# Lattice parameter a of Sc3AlN4 (Cmmm) as a function of share of N replaced by C

I wanted to know at which share of N replaced by C the lattice parameter a of Sc3AlN4 (Cmmm) reaches 6.2271 Å, within 0.0030 Å. I answered this with calculations using PET-OMAD-S in UPET. Calculations are possible at 0, 6.25, 12.5 and 25 % only, and at no other setting.

My first run was at 6.25 %, and the result is 6.1714 Å. Since the result is too low and one run cannot show the direction, I ran a second calculation at 12.5 %. The result is 6.1723 Å. The last step went the right way but not far enough, so I ran 25 %, further on. It gives 6.2259 Å. With this result the search is finished, after three runs in total.